We determine the share of Sb replaced by As for which the Young's modulus of AlSb (zinc blende) comes to 92 GPa, within 1 GPa, by a sequence of calculations with PBEsol in Quantum ESPRESSO. At settings other than 0, 25, 50, 75 and 100 %, no runs could be done.

The search begins at 25 %, where the result is 80 GPa. The result falls short of the target, and one run alone does not show which way the setting should change. A second run at 0 % gives 74 GPa.

A straight line through the last two runs reaches the target at about 75 %. The nearest available setting is 75 %, which gives 92 GPa. Since this value satisfies the tolerance, the search terminates after three runs.